Selecting among crystals of four elements a crystal with a prescribed Debye temperature

From 13 crystals of four elements, a crystal is to be identified whose Debye temperature is 207 K, within 20 K. The Debye temperature is obtained one candidate at a time from PBEsol calculations in Quantum ESPRESSO.

Earlier calculations provide the volume per atom for every candidate, as shown below.

```
candidate,volume per atom (Å³)
KLaTi2O6 (Fm-3m),11.69
Ba2CuIO2 (R-3m),27.09
Mg2Cd2Te3Se (Fmm2),32.03
TaRuWMo (F-43m),15.39
ZnHgTeSe (R3m),28.41
Cs2NaScCl6 (Fm-3m),28.24
TiSi4GeN8 (F-43m),8.99
Zn3CdSeS3 (R3m),21.27
MgScSe2I (I-4m2),28.88
Rb2MgC2O6 (R-3m),13.01
Mg2SiSnN4 (I-4),12.23
TaNbRuW (F-43m),15.81
KNaPdH4 (I-4m2),15.65
```

The choice is guided by earlier results for crystals of four elements: where the volume per atom is larger, the Debye temperature mostly takes a smaller value. For TaNbRuW, the first candidate, the calculation gives 381 K. The value is too high. Taking Zn3CdSeS3 next, whose volume per atom is 21.27 Å³ and thus larger, gives 289 K. The last two results suggest, by a linear estimate, a volume per atom of about 26.14 Å³. Ba2CuIO2 is closest among those left, at 27.09 Å³. It yields 188 K. With 188 K, Ba2CuIO2 meets the target of 207 K. In total, three runs were needed.